### Screening crystals that contain indium for a chosen minimum direct gap

There are 10 crystals that contain indium to choose from. We want a minimum direct gap of 2.606 eV, with a tolerance of 0.090 eV. GPAW computes one candidate at a time with MS2. The crystal structures were relaxed beforehand with LDA.

Below, each candidate appears with its known mean atomic mass.

| candidate | mean atomic mass (u) |
|---|---|
| Ga2InAs3 (Imm2) | 80 |
| GaInAsP (P3m1) | 73 |
| ScAlInN3 (P3m1) | 38 |
| Al2GaInSe6 (Cm) | 71 |
| YScInN3 (Imm2) | 48 |
| GaInSbAs (P3m1) | 95 |
| Al2GaInS6 (Cm) | 43 |
| Ga3InO6 (R3) | 42 |
| In3AsP2 (I-4m2) | 80 |
| Al2GaInO6 (Cm) | 33 |

For crystals that contain indium, mean atomic masses and minimum direct gaps mostly move in opposite directions in earlier results. So a higher mean atomic mass points to a smaller minimum direct gap. The choice follows this rule. The first calculation is for GaInAsP. It yields 0.876 eV. Too low. The next candidate needs a lower mean atomic mass. We take ScAlInN3, at 38 u. The result is 2.661 eV. This matches the target of 2.606 eV. The crystal sought is found after two runs.